The question is which of 13 films with (11-20) faces has a surface energy of 1.81 J/m², within 0.05 J/m². I calculated candidates one at a time using r2SCAN+rVV10 in the unnamed plane-wave code. The table below gives the mean nearest-neighbour distance of each candidate, taken from earlier calculations.

| candidate | crystal structure | film | mean nearest-neighbour distance (Å) |
|---|---|---|---|
| ZrZnN2(11-20) | P3m1 | 6.5 Å | 1.940 |
| SiC2(11-20) | P3m1 | 5.9 Å | 1.614 |
| CdS(11-20) | wurtzite | 10.3 Å | 2.492 |
| Al5As3P2(11-20) | R3m | 8.0 Å | 2.378 |
| Al3Ni2(11-20) | P-3m1 | 4.0 Å | 2.399 |
| MoGeO2(11-20) | R-3m | 4.2 Å | 2.047 |
| NaBiO3(11-20) | R-3 | 11.2 Å | 2.112 |
| MgCdS2(11-20) | P3m1 | 6.1 Å | 2.418 |
| InCuO2(11-20) | P6_3/mmc | 8.4 Å | 1.892 |
| SnPb2Se3(11-20) | P-3m1 | 6.4 Å | 2.888 |
| Si3PbC4(11-20) | P3m1 | 6.5 Å | 1.802 |
| SrCaCu2P2(11-20) | P-3m1 | 6.0 Å | 2.475 |
| SnPbSeS(11-20) | R3m | 8.5 Å | 2.686 |

For films with (11-20) faces, earlier results point to a pattern: a larger mean nearest-neighbour distance usually comes with a lower surface energy. That is what I went by here.

The first candidate is MoGeO2(11-20), and its surface energy comes out as 1.49 J/m². To bring the value up I chose Si3PbC4(11-20), with a smaller mean nearest-neighbour distance (1.802 Å). It gives 1.43 J/m². For Si3PbC4(11-20) the value went the wrong way despite its mean nearest-neighbour distance. The rule of thumb does not hold every time, and I carried on. Since the result is below the target, I picked SiC2(11-20), with a smaller mean nearest-neighbour distance of 1.614 Å. Its result is 1.82 J/m². This crystal fits the target within the tolerance, and I stopped the search after three runs.